To find which of 12 films that contain titanium has a density of states near the Fermi level of 0.998 states/eV per atom within 0.050 states/eV per atom, candidates are calculated singly with PBE in CP2K.

Earlier calculations give the mean nearest-neighbour distance for every candidate, as listed below.

| candidate | crystal structure | film | mean nearest-neighbour distance (Å) |
|---|---|---|---|
| TiV2W(110) | Heusler | 6.5 Å | 2.599 |
| Ti2InC(11-20) | P6_3/mmc | 6.2 Å | 2.270 |
| Ti6HgSn3Pb2(110) | – | 7 Å, Pb at the surface | 2.874 |
| Zr2TiTaSi4(100) | – | 7 Å, Ta at the surface | 2.516 |
| TiSi(100) | Pnma | 13.1 Å | 2.470 |
| TiMo(110) | – | 9 Å, Ti at the surface | 2.698 |
| ZrTiN2(110) | P4/mmm | 11.1 Å | 2.170 |
| HfTiN2(110) | P4/mmm | 4.4 Å | 2.124 |
| TiSi2(001) | – | 7 Å, Si at the surface | 2.469 |
| TiPdSi2(100) | Pmn2_1 | 5.9 Å | 2.508 |
| TiVSi4(010) | Amm2 | 5.2 Å | 2.473 |
| TiRh2W(110) | P4/mmm | 5.9 Å | 2.598 |

For films that contain titanium, earlier results link the mean nearest-neighbour distance to the density of states near the Fermi level: where the mean nearest-neighbour distance is larger, the density of states near the Fermi level is mostly higher. The choice of candidates follows this.

A first calculation for TiMo(110) yields 1.756 states/eV per atom.

This is too high, so a crystal with a smaller mean nearest-neighbour distance is next: Ti2InC(11-20), at 2.270 Å. It gives 0.878 states/eV per atom.

This is too low, so a crystal with a larger mean nearest-neighbour distance is next: TiSi2(001), at 2.469 Å. It gives 0.467 states/eV per atom.

Against expectation, TiSi2(001) gives a value further from the target. The mean nearest-neighbour distance is not the whole story, and further candidates follow. Since the value is below the target, TiV2W(110) is chosen for its larger mean nearest-neighbour distance of 2.599 Å. Its result is 1.665 states/eV per atom.

Linear estimation places the target at a mean nearest-neighbour distance near 2.527 Å. Among the candidates left, Zr2TiTaSi4(100) lies nearest, at 2.516 Å, and its result is 0.650 states/eV per atom.

With the value too low, the next candidate is TiRh2W(110), with a larger mean nearest-neighbour distance (2.598 Å). It yields 0.999 states/eV per atom.

This crystal satisfies the target, and no further candidates are needed.